A sequence of runs with PBEsol in FLEUR is carried out to identify the strain along [11-20] under uniaxial stress at which the minimum direct gap of WS2 (P6_3/mmc) equals 1.71 eV within 0.01 eV. Prior to these calculations, the structures were relaxed with PBE+D3(BJ). The settings considered here are restricted to 0, +1, +2 and +3 %.

The search is begun at +1 %, where 1.76 eV is found. As the value lies above the target and one run alone does not indicate the trend, 0 % is tried next, giving 1.82 eV. A linear estimate from the last two runs places the target near +1.8 %. The closest setting available is +2 %, and it yields 1.71 eV. The target is thus reached within the tolerance, and the search was completed after three runs.